Which biaxial strain in its plane gives ZrSeS (single layer) the desired film height

We ask at which biaxial strain in its plane the film height of ZrSeS (single layer) reaches 3.021 Å, within 0.006 Å. PET-MAD-S 1.6+D3(BJ) calculations in UPET answer this. Calculations are available only at -1.6, -0.8, 0, +0.8 and +1.6 %.

A first run at 0 % yields 2.994 Å. The result is too low. To find the direction, we run at +1.6 % and obtain 2.938 Å. A linear estimate from the last two runs gives about −0.77 %. We run at −0.8 %, the closest setting, and obtain 3.021 Å. This value is close enough to 3.021 Å. The search is complete after three runs.